CoCu2Sn (Heusler): setting Fermi velocity by pressure

CoCu2Sn (Heusler): the pressure that gives a Fermi velocity of 3.96 ×10⁵ m/s within 0.02 ×10⁵ m/s is sought. Each run uses PBEsol in VASP 6.6.1. We can compute at 0, 2, 4 and 8 GPa, and at no setting in between.

Starting at 8 GPa: 4.30 ×10⁵ m/s. Starting at an end of the range gave a value that was too high. That leaves settings on one side only. The next run uses 2 GPa and gives 3.97 ×10⁵ m/s. That meets the target of 3.96 ×10⁵ m/s within tolerance. Search closed after two runs.